We are looking for a crystal among 8 crystals of space group F222 that contain silicon whose density is 6.1 g/cm³ to within 0.1 g/cm³. The density is calculated for one candidate after another, using PBE in SIESTA 5.4.2.

For each candidate we already know the mean atomic mass, as the following table shows.

```
candidate   mean atomic mass (u)
HfTaSi4                    78.63
TiSiGe                     49.53
NbMoSi2Ge2                 65.05
TaWSi4                     79.52
HfTiSi4                    56.45
TiVSi4                     35.19
HfSiGe                     93.07
ZrSiGe                     63.98
```

Our choice was guided by earlier results for crystals of space group F222 that contain silicon, which show that those with a higher mean atomic mass mostly also have a higher density.

First we calculate TiVSi4, which gives 4.3 g/cm³. That lies below the target, so we move to HfTiSi4, which has a higher mean atomic mass of 56.45 u. The calculation gives 6.1 g/cm³. So this is the crystal that was sought, and the search ends at this point.